Our task is to find, among 9 crystals that contain copper, a crystal whose maximum zone-centre phonon frequency without LO shift equals 509.2 cm⁻¹ within 10.0 cm⁻¹. Calculations with r2SCAN in the unnamed code are carried out for one candidate at a time.

The known values of the mean atomic mass for the candidates are given in the following table.

| candidate | mean atomic mass (u) |
|---|---|
| Cu2HgGeTe4 (I-42m) | 113.8 |
| Cu3SbSe4 (I-42m) | 78.5 |
| AlCuAgIr (P3m1) | 97.7 |
| CaCu2SiSeS3 (Cm) | 46.3 |
| HfZnCu2Se4 (I-42m) | 85.9 |
| CuAgBr2 (P3m1) | 82.8 |
| SrCu2O3 (Cmmm) | 43.8 |
| TiCuAg (P3m1) | 73.1 |
| AlCuAg2 (I-4m2) | 76.6 |

Since earlier results for crystals that contain copper show that a higher mean atomic mass mostly accompanies a lower maximum zone-centre phonon frequency without LO shift, we let the mean atomic mass guide the choice.

We begin with HfZnCu2Se4, for which the calculation gives 237.8 cm⁻¹.

This is too low, so a crystal with a lower mean atomic mass is taken next: CaCu2SiSeS3, with a mean atomic mass of 46.3 u. It gives 514.3 cm⁻¹.

This crystal is therefore the one sought, and the search ends here.